Finding the biaxial strain in the (001) plane that gives Fe5Co3 (Cmmm) the density I want

The aim is to locate the biaxial strain in the (001) plane for which the density of Fe5Co3 (Cmmm) comes to 8.315 g/cm³ within 0.020 g/cm³, using MEAM in LAMMPS. The calculations can only be done at -1.5, -0.75, 0, +0.75 and +1.5 %, not at values in between.

Starting at 0 %, the calculation yields 8.243 g/cm³. The value so far is too low, and since stretching a crystal usually lowers its density, the next setting to try is -0.75 %, which gives 8.323 g/cm³. So -0.75 % is the answer, giving 8.323 g/cm³, and the search needed two runs. An interpolation between the calculated points places exactly 8.315 g/cm³ at about -0.675 %.